This entry records a search among 13 films with (100) faces for one with a work function of 4.976 eV, to within 0.050 eV. Candidates are calculated one after another using LDA in VASP.

The candidates and their mean nearest-neighbour distance, as obtained in earlier calculations, are as follows.

| candidate | crystal structure | film | mean nearest-neighbour distance (Å) |
|---|---|---|---|
| Ca2Au2Pb(100) | P4/mbm | 11.7 Å | 2.8889 |
| Ni2Pt(100) | I4/mmm | 5.3 Å | 2.3832 |
| PtIrGe2(100) | Pmn2_1 | 3.7 Å | 2.4503 |
| CoNi2Si6(100) | Immm | 7.5 Å | 2.2899 |
| MgSn(100) | Pmmn | 10.6 Å | 2.9042 |
| CoRh(100) | Pmmn | 9.1 Å | 2.4397 |
| Cu3Sn(100) | Pmmn | 6.3 Å | 2.5670 |
| TiAl3(100) | I4/mmm | 7.6 Å | 2.6750 |
| Zn3Al8Ga4Pt3(100) | – | 9 Å, Ga at the surface | 2.5072 |
| Al5In2(100) | C2/m | 13.4 Å | 2.7951 |
| Sn(100) | I4_1/amd | 14.5 Å | 2.9629 |
| Co3Ni2Si10(100) | C2/m | 10.8 Å | 2.2581 |
| NiIr2Si6(100) | Immm | 5.9 Å | 2.3301 |

For films with (100) faces, previous results indicate that the work function is mostly smaller when the mean nearest-neighbour distance is larger. This is used to order the candidates.

The first calculation, for Ni2Pt(100), yielded 5.482 eV. The value lies above the target. The next calculation was for Zn3Al8Ga4Pt3(100), which has a larger mean nearest-neighbour distance (2.5072 Å), and the result was 4.402 eV. A linear estimate from the last two results placed the target at a mean nearest-neighbour distance of about 2.4413 Å. The nearest candidate left was CoRh(100) (2.4397 Å), which gave 4.978 eV. The result matches the target of 4.976 eV, so this is the crystal that was looked for. The search took three runs.